Which biaxial strain in the (001) plane gives TaSiC2 (Pm) a density of 8.002 g/cm³, within 0.020 g/cm³? Runs with LDA in GPAW settle the question. Calculations are available only at the following settings: -2, -1, 0, +1 and +2 %.

Starting at 0 %, the value comes out as 8.178 g/cm³. It is known that stretching a crystal usually lowers its density. As the value is too high, the search moves to +2 % and obtains 7.994 g/cm³. This is within the tolerance, which ends the search after two runs.